We look for the biaxial strain in the (0001) plane that brings the density of states near the Fermi level of ZnCoAsBr (R3m) to 0.370 states/eV per atom, with a tolerance of 0.006 states/eV per atom. Each run uses PBE in CP2K. The crystal structures were relaxed with PBEsol before these calculations. For this task, you pick your runs from -2.4, -1.2, 0, +1.2 and +2.4 % and from nothing else.

The search begins at 0 %, which gives 0.353 states/eV per atom. That is too low, and one run does not show which way to go, so the second run uses -1.2 %. It gives 0.330 states/eV per atom. The last two runs, joined by a straight line, suggest about +0.9 %. The closest available choice is +1.2 %, and it yields 0.385 states/eV per atom. No setting reaches the target of 0.370 states/eV per atom. The neighbouring settings 0 % and +1.2 % give results on either side of it, but neither lies within the tolerance. The closer one is +1.2 %, with 0.385 states/eV per atom. A straight line between the two results crosses the target at about +0.6 %.